### Sc2InN3 (C2/m): determination of the strain along [001] under uniaxial stress required for a specified uniaxial stress

The aim is to establish, by PBEsol calculations in VASP, the strain along [001] under uniaxial stress at which the uniaxial stress of Sc2InN3 (C2/m) equals -2.54 GPa to within 0.50 GPa. Only the settings -1.5, -0.75, +0.75 and +1.5 % are available for calculation.

We began at +0.75 %, which gives 2.37 GPa.

Because more stretching needs more tensile stress, a value that is too high points towards -0.75 %. That setting is run next and yields -2.45 GPa. This meets the target of -2.54 GPa within tolerance. The search is complete after two runs.